The task is to find the biaxial strain in the (110) plane at which the volume per atom of Rb2Se (antifluorite) reaches 43.6 Å³, within 0.1 Å³. We answer it with r2SCAN+D3(BJ)-ATM calculations in the unnamed code. Here the available settings are 0, +0.8, +1.6 and +2.4 %, and results exist for no others.

Starting at +1.6 %, the result is 43.3 Å³. The result up to now is too low. It is known that stretching a crystal usually gives it more volume, so the setting should be changed in that sense, and we therefore try +2.4 %, obtaining 43.6 Å³. This meets the target of 43.6 Å³ within the tolerance, which ends the search.